Among 13 crystals that contain tellurium, which one has a density of 5.408 g/cm³, within 0.100 g/cm³? Calculations with PET-MAD-S 1.6+D3(BJ) in UPET check one candidate at a time.

Known values of the mean atomic mass for all candidates:

```
candidate     structure  mean atomic mass (u)
Zn2BeHg3Te6          Cm                125.60
Sb2TeSe2            R3m                105.81
GeSnTe3S             P1                101.03
LiGaTe2           I-42d                 82.97
Zn2Cd2TeSe2S       P3m1                 84.15
Hg2TeSe           P-4m2                151.94
KAgTe            P4/nmm                 91.52
MgCdTe2           P-4m2                 97.98
MgAg2SnTe4         Aem2                108.64
Mg2ZnCdTe4        P-4m2                 92.10
BiSbTeSeS           R3m                113.87
MoTeS                Cm                 85.20
Bi4TeSe5             Cm                135.84
```

The rule for crystals that contain tellurium is simple. A higher mean atomic mass mostly comes with a higher density. So mean atomic mass guides the search.

MgCdTe2 is calculated first. Its density is 4.822 g/cm³.

That is too low. So a crystal with a higher mean atomic mass is next: MgAg2SnTe4, with 108.64 u. It gives 5.463 g/cm³.

This crystal fits. The search stops here.